## Which share of Ge replaced by C gives SiGe (Pm) the wanted volume per atom

The goal is the share of Ge replaced by C at which SiGe (Pm) has a volume per atom of 10.723 Å³, to within 0.500 Å³. Runs use PBE in VASP 6.6.1. The calculations can be run at 0, 33.3, 66.7, 83.3 and 100 % and at no other settings.

We start at 66.7 % and obtain 13.820 Å³.

The result lies above the target. To find the direction, a second run at 33.3 % follows, giving 17.535 Å³.

A straight line through the two latest runs hits the target near 95 %, so the next run is at 100 %. It gives 11.057 Å³.

This is within the tolerance, so the search ends.